The task is to find, among 10 crystals of the NiAs type, one whose Fermi velocity is 2.5 ×10⁵ m/s to within 0.1 ×10⁵ m/s. Each candidate is calculated separately with LDA in GPAW. The crystal structures were relaxed beforehand with PBEsol. Each candidate's mean atomic mass is already available, as the table shows.

| candidate | mean atomic mass (u) |
|---|---|
| ZnSe | 72.18 |
| MoC | 53.98 |
| InSe | 96.90 |
| MoAs | 85.44 |
| NiTe | 93.15 |
| MnS | 43.50 |
| CrSe | 65.48 |
| PdTe | 117.01 |
| MnAs | 64.93 |
| CrGe | 62.31 |

In crystals of the NiAs type, as earlier results show, the Fermi velocity is mostly higher where the mean atomic mass is higher. This points to which candidate to take. The search starts with MnAs, which gives 3.2 ×10⁵ m/s. To bring the value down, we pick a crystal whose mean atomic mass is lower: MoC, at 53.98 u. The result is 3.6 ×10⁵ m/s. This runs against the rule of thumb: MoC takes us further from the target. Other factors besides the mean atomic mass play a part, so the search goes on. To bring the value down, we pick a crystal whose mean atomic mass is lower: MnS, at 43.50 u. The result is 2.5 ×10⁵ m/s. Since this result lies within the tolerance, this crystal is the one sought.